The pressure at which the band gap of Mg3Zn2O5 (R-3m) comes to 3.2 eV, within 0.1 eV, is sought. Calculations were performed with PBE+U in VASP 6.6.1. Relaxation of the crystal structures had been carried out with PBE in advance. No settings other than 0, 2, 4 and 8 GPa were considered in the calculations.

The value obtained in the first run, at 0 GPa, is 2.8 eV. A value that was too low was obtained in the first run, which used one of the two extreme settings. The remaining candidates all lay on one side, and 4 GPa was taken next. The result was 3.0 eV. The last two runs, joined by a straight line, place the target at about 8.0 GPa. At 8 GPa, the nearest setting available, 3.2 eV is obtained. The deviation from the target is within the tolerance. The search was therefore closed.